Finding the right surface energy among films that contain aluminium

Which of 13 films that contain aluminium has a surface energy of 1.43 J/m², within 0.02 J/m²? We calculate the surface energy for one candidate at a time with EAM in LAMMPS 22 Jul 2025.

Each candidate's mean nearest-neighbour distance has been calculated before, and the values are gathered here.

```
candidate        crystal structure    film  mean nearest-neighbour distance (Å)
Al2Cu(110)            antifluorite  16.4 Å                                2.449
AlCu2Ag2(11-20)                R3m   4.2 Å                                2.606
Al7Ni(11-20)                 P-6m2   4.2 Å                                2.686
Al4NiCu2(11-20)                R3m   5.5 Å                                2.566
Al2CuAg2(001)                 C2/m   9.3 Å                                2.747
ZrAl3(100)                  I4/mmm   5.9 Å                                2.889
TaAlCo2(110)               Heusler   8.3 Å                                2.576
AlNi(110)                    P2_13   9.8 Å                                2.414
Al2Ni(11-20)                 P-3m1   9.7 Å                                2.460
Al3Ni(010)                    Pnma  11.1 Å                                2.438
Al4Cu(001)                    Immm   7.0 Å                                2.664
Al3Cu2(101)                 I4/mmm   8.2 Å                                2.542
Al7Cu(110)                    Pmmm   6.8 Å                                2.754
```

Earlier work on films that contain aluminium suggests a helpful rule for them: where the mean nearest-neighbour distance is larger, the surface energy is mostly lower. This guides the choice. The first candidate is AlCu2Ag2(11-20), with a surface energy of 1.33 J/m². Since the result is below the target, the next candidate should have a smaller mean nearest-neighbour distance. We pick Al4NiCu2(11-20) (2.566 Å), which gives 1.27 J/m². The outcome for Al4NiCu2(11-20) runs against the rule of thumb, so the mean nearest-neighbour distance cannot be all that matters. We proceed with the remaining candidates. With the result below the target, we try Al2Ni(11-20), whose mean nearest-neighbour distance of 2.460 Å is smaller. Its result is 1.42 J/m². This is the crystal we were looking for, so the search stops here.